At which pressure does the Poisson's ratio of InI (Cmcm) reach 0.337, within 0.003? I answer this with PET-OMAD-S calculations in UPET 0.3.1. Available settings: 0, 1, 2, 3 and 4 GPa. Calculations at other settings are not possible.

At 0 GPa, the result is 0.276. My first run used the setting at one end of the range, and its result came out too low. That leaves only settings on one side, so I ran 2 GPa next, which gives 0.318.

The linear estimate from the last two runs is about 2.9 GPa. I run the closest setting, 3 GPa, and get 0.325. Drawing a straight line through the last two results puts the target near 4.7 GPa. At 4 GPa, the nearest setting, I obtain 0.335. That is within the tolerance, so the search ends here.

Below are the runs described above, listed from first to last.

```
pressure (GPa)  Poisson's ratio
0                         0.276
2                         0.318
3                         0.325
4                         0.335
```